The task is to find the pressure at which CoNiRuSi6 (P3m1) has a density of 5.421 g/cm³, within 0.006 g/cm³. The runs use r2SCAN in the unnamed code. The calculations can be done at 0, 1.5, 3 and 4.5 GPa and at no other setting.

Start at 1.5 GPa. Result: 5.376 g/cm³.

Because pressure raises the density and the current value is too low, the next setting to try is 3 GPa. This yields 5.417 g/cm³. That meets the tolerance, and the search stops after two runs.